### How I found the biaxial strain in the (0001) plane for a chosen volume per atom in Te (P3_221)

To find the biaxial strain in the (0001) plane that brings the volume per atom of Te (P3_221) to 34.16 Å³ (within 0.07 Å³), I ran a series of rev-vdW-DF2 calculations in CP2K. Keep in mind that I can only compute at -1.6, -0.8, 0, +0.8 and +1.6 %.

First I tried 0 %. That gives 34.49 Å³. At this point the value is too high. Since stretching a crystal usually gives it more volume, I moved to -0.8 %, which gave 34.14 Å³. This is close enough to 34.16 Å³, so no further runs were needed.